**Finding the biaxial strain in the (11-20) plane that gives CdTe (wurtzite) the wanted density**

In this exercise, the biaxial strain in the (11-20) plane is varied until the density of CdTe (wurtzite) lies within 0.009 g/cm³ of 5.725 g/cm³. The density is calculated with SevenNet-l3i5+D3(BJ) in SevenNet 0.13.0. Runs can only be set up at the following settings: -2, -1, 0, +1 and +2 %.

We start at +1 % and obtain 5.676 g/cm³. So far the result is too low, and it is known that stretching a crystal usually lowers its density. The search therefore continues with 0 % and obtains 5.720 g/cm³. That is close enough to 5.725 g/cm³ to lie within the tolerance, so the search stops after two runs.